## Finding a target effective hole mass among crystals that contain cadmium

We look among 9 crystals that contain cadmium for one with an effective hole mass of 2.94 mₑ, within 0.08 mₑ. The effective hole mass is calculated with PBE in CP2K, one candidate after another. The geometries entering these calculations come from an earlier relaxation with r2SCAN. As a starting point, earlier calculations supply the band gap of each candidate, summarised below.

| candidate | structure | band gap (eV) |
|---|---|---|
| Zn2CdSe2S | P1 | 1.1 |
| Mg2Zn3CdO6 | Cm | 1.0 |
| Cd6Te4SeS | P3 | 0.4 |
| Mg2Cd4Se3S3 | P3m1 | 1.1 |
| Mg3Zn2Cd3S8 | Pm | 1.9 |
| ZnCd2WN4 | Pc | 1.5 |
| MgCdSn2O6 | R3 | 1.8 |
| CaCd3C4O12 | P-1 | 3.1 |
| ZnCd5Se4S2 | R3 | 0.8 |

Earlier results for crystals that contain cadmium show that those with a larger band gap mostly have a larger effective hole mass. We use this to guide the choice among the candidates.

The first candidate is Mg2Zn3CdO6. Its effective hole mass is 0.64 mₑ.

We are below the target, so a crystal with a larger band gap comes next. For CaCd3C4O12, with 3.1 eV, the value is 2.92 mₑ.

This crystal therefore meets the target of 2.94 mₑ within the tolerance, and the search ends after two runs.